This search asks which strain along [111] under uniaxial stress gives Na3PS4 (I-43m) a volume per atom of 20.79 Å³, to within 0.01 Å³. Each step is a PBEsol calculation in VASP. Only the settings 0, +1.5, +3 and +4.5 % are available for calculation.

At 0 %, the calculation returns 20.69 Å³. The value so far is too low. Since stretching a crystal usually gives it more volume, the next run moves to +3 %, which gives 20.76 Å³. A linear estimate from the last two results points to about +4.3 %. We run the closest setting, +4.5 %, and get 20.79 Å³. This one is within the tolerance, and the search finishes.